For Ti (hcp) we ask which biaxial strain in the (0001) plane gives a basal-plane product of resistivity and mean free path of 14.78 ×10⁻¹⁶ Ω m² within 0.08 ×10⁻¹⁶ Ω m². The answer comes from a series of r2SCAN calculations carried out in the unnamed code. We can only run the calculation at the following settings: -3.6, -2.4, -1.2 and 0 %.

The first run, at 0 %, gives 13.07 ×10⁻¹⁶ Ω m². The first run used a setting at one end of the range, and its value came out too low. That leaves only settings on one side, so the next run uses −1.2 %, which gives 13.69 ×10⁻¹⁶ Ω m².

A linear estimate from the last two runs puts the target near −3.3 %. We run at −3.6 %, the closest available setting, and get 14.74 ×10⁻¹⁶ Ω m². With 14.74 ×10⁻¹⁶ Ω m² at −3.6 %, we are within range of 14.78 ×10⁻¹⁶ Ω m², and the search ends after three runs.